## The biaxial strain in the (0001) plane at which Si13Ge (R3m) reaches the minimum direct gap I was after

My question here is simple: what biaxial strain in the (0001) plane brings the minimum direct gap of Si13Ge (R3m) to 0.925 eV, give or take 0.007 eV? To find out, I ran GFN1-xTB calculations in tblite. All structures were first relaxed with PBEsol, and the calculations start from those. The settings available to me were limited to 0, +1.2, +2.4 and +3.6 %.

The first calculation, at 0 %, comes out at 1.058 eV. At the edge of the available range, the first setting gives a value above the target. The search is thus restricted to one side. Setting +1.2 % is tried next and yields 1.054 eV. The last step helped but was not enough. Going on to +3.6 %, I obtained 0.927 eV. That is close enough to the target of 0.925 eV, so the search ends after three runs.